## Solving for the biaxial strain in the (0001) plane at which Si (R-3) reaches a target in-plane stress

Task: find the biaxial strain in the (0001) plane that brings the in-plane stress of Si (R-3) to −1.8 GPa. The result may deviate by 0.4 GPa. We compute with PBE in Quantum ESPRESSO. The available settings are -2, -1, +1 and +2 %. No others can be used.

At +2 %, the first run yields 3.6 GPa.

The value so far is too high. We know that more stretching needs more tensile stress. The next setting is therefore +1 %. It gives 1.9 GPa.

A straight line through the last two runs reaches the target at about −1.2 %. The nearest available setting is −1 %. It gives −2.0 GPa.

This is within the tolerance. The search ends.

The table lists every run described above, in the order in which it was made.

| strain (%) | in-plane stress (GPa) |
|---|---|
| 2 | 3.6 |
| 1 | 1.9 |
| −1 | −2.0 |